At which pressure does the lattice parameter c of Mg2SiO4 (Pnma) come to 4.821 Å, within 0.002 Å? Calculations with rigid-ion Morse, run in LAMMPS, are used to settle this. Runs are possible only at the following settings: 0, 1.5, 3, 4.5 and 6 GPa.

The initial run is made at 0 GPa and returns 4.845 Å. It is known that pressure usually shortens the lattice parameters. With the value so far too high, the workflow continues on the side this indicates and calculates 1.5 GPa, which yields 4.833 Å.

A linear estimate based on the last two runs gives about 3.0 GPa, and the run at the nearest available setting, 3 GPa, results in 4.821 Å. Since the result falls inside the tolerance, the search is complete after three runs.